We looked for the strain along [110] under uniaxial stress at which the transverse strain of Li3AgBrCl3 (I4mm) comes to 0.8 %, give or take 0.1 %. All runs were done with PBE in GPAW 26.7.0. We only have calculations at -2, -1, +1 and +2 %, so those are the settings to choose from.

The search begins at +1 %, with a result of -0.5 %.

So far the result is too low. We know that a crystal that is stretched in one direction usually shrinks across it, so the search moves to -1 %. That run gives 0.4 %.

Drawing a straight line through the last two results puts the target near -1.9 %. The nearest setting we can use is -2 %, with a result of 0.8 %.

That counts as a match for the target, and the search ends here after three runs.